Share of Sn replaced by Zr and the lattice parameter c of GeSn3O8 (P2/m)

The target was a lattice parameter c of 9.51 Å, within 0.01 Å, for GeSn3O8 (P2/m), to be reached by choosing the share of Sn replaced by Zr. The calculations were done with SevenNet-l3i5 in SevenNet. No runs were possible at settings other than 0, 33.3, 66.7 and 100 %.

The search began at 66.7 %, which gave 9.63 Å. The value was above the target. With only one run the direction was unknown, so a second run followed at 100 %, giving 9.65 Å. Since the value had moved away from the target, the next setting was 0 %, in the other direction. It gave 9.51 Å. That value was close enough to 9.51 Å, and the search stopped there, having taken three runs.